This record follows a search for the share of Pt replaced by Pd that brings the density of Pt2SiGe (Pmc2_1) to 10.831 g/cm³, within 0.200 g/cm³. All runs used PBEsol in VASP. Keep in mind that runs exist for 0, 25, 50, 75 and 100 % only.

A first calculation at 25 % yields 11.975 g/cm³. Too high. Since one point says nothing about the direction, we make a second run at 75 %, which gives 9.725 g/cm³. The last two runs, joined by a straight line, point to about 50 %. The nearest available setting is 50 %. It gives 10.861 g/cm³. This meets the target within the tolerance. In total the search took three runs.